Calculations with TASK in GPAW 26.7.0 are used to find, among 12 crystals that contain arsenic, one whose minimum direct gap equals 1.48 eV within 0.07 eV. One candidate is calculated at a time. Structural relaxation was carried out separately, with r2SCAN, before the properties were computed. The mean atomic mass of each candidate is already known and is listed below.

```
candidate	structure	mean atomic mass (u)
BAs	zinc blende	43
SrAs2C	R-3m	62
AlAs	wurtzite	51
MgHgSn2As4	I-4	95
Al2Ga3As5	Imm2	64
InAsS4	I-4	53
Zn2SiGeAs4	I-4	66
GaAsS4	I-4	45
TaRuAs	half-Heusler	119
Al3InAs4	I-42m	62
Al4Cu2AsPSe4	C222	55
AlIn2As3	Imm2	80
```

Among crystals that contain arsenic, a higher mean atomic mass has mostly gone with a smaller minimum direct gap in earlier results, and the search uses this as a guide.

Calculated first, MgHgSn2As4 has a minimum direct gap of 0.67 eV. Too low, so the search moves to a lower mean atomic mass. AlIn2As3, with 80 u, gives 1.50 eV. The search therefore ends with this crystal, having required two runs in total.